For ZrHfSi2O8 (Amm2), the pressure was sought at which the band gap equals 5.63 eV to within 0.02 eV, using GPAW with GLLB-SC. Prior to these calculations, the structures had been relaxed using PBE+D3(BJ). No settings other than 0, 1.5, 3 and 6 GPa are accessible in the calculations.

An initial calculation at 0 GPa resulted in 5.79 eV.

A value that was too high was obtained with the first run, which used an extreme setting. Settings on one side only are left to be tried. 1.5 GPa was run next and yielded 5.64 eV. The required value of 5.63 eV is reproduced within the tolerance. No further settings were tried.